Among 12 crystals that contain lead, we looked for one with a formation energy of −1.9671 eV/atom, within 0.0700 eV/atom. The formation energy was calculated with SevenNet-l3i5 in SevenNet, candidate by candidate. Earlier work had computed the volume per atom for all candidates. The values follow.

```
candidate	volume per atom (Å³)
Si3Sn2Pb3 (Pm)	33.017
PbSbO3 (cubic perovskite)	14.934
LiPb2BiO6 (P4/mmm)	15.390
Pb4TeSe2S (P2_1/m)	30.586
LaNbPb2O6 (P4/mmm)	16.463
ZnPb5Se2S4 (C2/m)	27.145
ZrHfSn2Pb4O12 (Amm2)	14.566
TiPbTeO2 (P4/mmm)	19.095
HgPbSeS (R3m)	25.652
Pb4Se3S (P4/mmm)	29.338
SnPbTeS (R3m)	29.637
Pb2TeSe (P4/nmm)	32.810
```

We relied on a trend seen in crystals that contain lead. Where the volume per atom was larger, the formation energy was mostly higher too. The next candidate was picked on that basis. A first calculation on Pb2TeSe gave a formation energy of −0.4812 eV/atom. This was too high. We picked LaNbPb2O6, with a smaller volume per atom of 16.463 Å³. The result was −1.9002 eV/atom. The crystal matched the target. We stopped here.